ScAuO2 (P6_3/mmc): the biaxial strain in the (0001) plane required for a given minimum direct gap

The question was at which biaxial strain in the (0001) plane the minimum direct gap of ScAuO2 (P6_3/mmc) reaches 1.88 eV, within 0.01 eV. It was answered by calculations with LDA in ABINIT. The calculations were done on structures that had previously been relaxed with PBEsol. Only -1.5, 0, +1.5 and +3 % are available as settings for these runs.

A first run was made at -1.5 % and gave 1.81 eV.

Since the first run already used an extreme setting and its value came out too low, the search could only continue in one direction. The next run was made at 0 %, which gave 1.88 eV.

This lies within the tolerance, and the search was stopped after two runs.